Finding the biaxial strain in the (001) plane at which RuO4 (C2/c) reaches a target minimum direct gap

Using VASP with G0W0@r2SCAN, we search for the biaxial strain in the (001) plane that gives RuO4 (C2/c) a minimum direct gap of 5.020 eV, accepting any result within 0.007 eV of this value. As a preliminary step, the crystal structures had been relaxed with r2SCAN+D3(BJ), and these structures were then used unchanged. Within the present set of calculations, the setting can take only the values -1, 0, +1 and +2 %, and values in between are not accessible.

The search opens with a run at 0 %, which gives 4.932 eV. The result lies below the target. One run alone does not reveal the direction in which to move, so we try -1 % next and obtain 4.882 eV. Fitting a straight line to the last two results suggests a setting of about +1.8 %. The run at +2 %, which is closest to this estimate, gives 5.016 eV. The target of 5.020 eV is thus met within the tolerance, which concludes the search.